Crystals of two elements with a prescribed density

Among 9 crystals of two elements, we look for one with a density of 6.640 g/cm³, to within 0.090 g/cm³. Candidates are calculated one after another with PET-OMat-S in UPET.

Known in advance for every candidate: the mean atomic mass.

```
candidate,structure,mean atomic mass (u)
CuP2,P2_1/c,41.8
Fe4Co,Fmmm,56.5
W3Mo,R-3m,161.9
Ni5Te8,C2/m,101.1
HfSe2,Pca2_1,112.1
ZrSe2,Pca2_1,83.1
Ti3Mo5,Im-3m,77.9
Cr3Si,Pm-3n,46.0
VN,WC type,32.5
```

The choice is guided by earlier results for crystals of two elements: in these, a higher mean atomic mass mostly comes with a higher density.

1. We start with Ti3Mo5. The result is 8.218 g/cm³.
2. Too high, so a lower mean atomic mass is chosen: Fe4Co, at 56.5 u. Result: 8.188 g/cm³.
3. Too high. Next is a crystal with a lower mean atomic mass, namely CuP2 (41.8 u), which gives 4.307 g/cm³.
4. A line through the last two points meets the target at a mean atomic mass of about 50.6 u. Cr3Si, with 46.0 u, lies closest and yields 6.647 g/cm³.

The tolerance is met, and the search ends with this crystal.